Which of 14 crystals of space group Pmmm has a density of 7.6 g/cm³, within 0.2 g/cm³? The density is calculated with PBEsol in VASP 6.6.1, one candidate at a time. The candidates and their known mean atomic masses are:

| candidate | mean atomic mass (u) |
|---|---|
| NbV3Si4 | 44.8 |
| MnInNiRh | 82.8 |
| TiAlCoNi | 48.1 |
| Al3Co4Ge | 48.7 |
| ZrSnO4 | 45.7 |
| Ni2RuMo | 78.6 |
| GaCu3 | 65.1 |
| ScNbGa2 | 69.3 |
| TiMoB4 | 31.2 |
| Zr2HfNbSi4 | 70.8 |
| Ba2NbRuO6 | 56.5 |
| NbAlCoPt | 93.5 |
| ZnAgPt2 | 140.9 |
| ZnCrTe2 | 93.1 |

Earlier results for crystals of space group Pmmm show that those with a higher mean atomic mass mostly have a higher density. This trend guided the choice of candidates. For TiMoB4, the first candidate, the density comes out as 6.1 g/cm³. The result falls short of the target. ZrSnO4, whose mean atomic mass is higher at 45.7 u, follows and gives 6.1 g/cm³. This is too low, so a crystal with a higher mean atomic mass is next: GaCu3, at 65.1 u. It gives 8.9 g/cm³. By a straight line through the two latest results, the target lies near a mean atomic mass of 56.1 u. The nearest remaining candidate is Ba2NbRuO6, with 56.5 u, which gives 7.2 g/cm³. The results so far and the rule guiding the search place the wanted crystal at a mean atomic mass between 56.5 u and 65.1 u. No untried candidate falls in this range. The closest result was that of Ba2NbRuO6, at 7.2 g/cm³.